# Search over biaxial strain in the (0001) plane for a target density of Hg2AsI (R3m)

At which biaxial strain in the (0001) plane does the density of Hg2AsI (R3m) reach 7.329 g/cm³, within 0.020 g/cm³? PBEsol calculations in VASP are used to find out. No settings other than -1.6, -0.8, 0, +0.8 and +1.6 % can be run.

At 0 %, the first calculation yields 7.490 g/cm³. The current value is too high. It is known that stretching a crystal usually lowers its density. Accordingly, +0.8 % comes next and yields 7.406 g/cm³. The last two runs, joined by a straight line, point to about +1.53 %. At +1.6 %, the nearest setting available, the result is 7.323 g/cm³. This is within the tolerance, so the search ends after three runs.